At which share of C replaced by Si does the mean nearest-neighbour distance of C (diamond) reach 1.539 Å, within 0.040 Å? This is determined by calculations with r2SCAN in GPAW. Calculations can be carried out at 0, 25, 50, 87.5 and 100 % and at no other settings.

The search begins at 25 %, which gives 1.693 Å.

This is too high. The direction is not known from one run, so a second run is made at 50 %. It gives 1.889 Å.

The linear estimate is about 5 %. Nearest setting: 0 %. Result: 1.540 Å.

The result lies within the tolerance of the target, so the search was ended after three runs.